Among 10 crystals of space group Pmmm, we seek one whose density is 9.72 g/cm³ within 0.20 g/cm³, calculating candidates one by one with PET-OMat-S in UPET. The mean atomic mass of each candidate is already known and listed below.

<table>
<tr><th>candidate</th><th>mean atomic mass (u)</th></tr>
<tr><td>Co3Ni3Mo2</td><td>68.1</td></tr>
<tr><td>Mn2Al4NiAg</td><td>48.0</td></tr>
<tr><td>AlCoNiPt</td><td>84.9</td></tr>
<tr><td>Al4Co2NiAg</td><td>49.0</td></tr>
<tr><td>TiTaGe2</td><td>93.5</td></tr>
<tr><td>Mn2Al4CoAu</td><td>59.2</td></tr>
<tr><td>Al3GaAu2</td><td>90.8</td></tr>
<tr><td>Ti2TaVSi4</td><td>55.0</td></tr>
<tr><td>TaNb3O8</td><td>49.0</td></tr>
<tr><td>FePdPt2</td><td>138.1</td></tr>
</table>

Earlier results show a trend among crystals of space group Pmmm: the mean atomic mass and the density mostly rise together, so a higher mean atomic mass points to a higher density. The candidates are chosen accordingly. First, Mn2Al4NiAg is calculated, giving a density of 5.83 g/cm³. With the result below the target, the search moves to a higher mean atomic mass and takes AlCoNiPt (84.9 u), which gives 11.15 g/cm³. The last two results, taken along a straight line, suggest a mean atomic mass of roughly 75.0 u. Among the candidates left, Co3Ni3Mo2 with 68.1 u is the closest match and gives 9.68 g/cm³. After three runs, Co3Ni3Mo2 gives 9.68 g/cm³ and meets the target.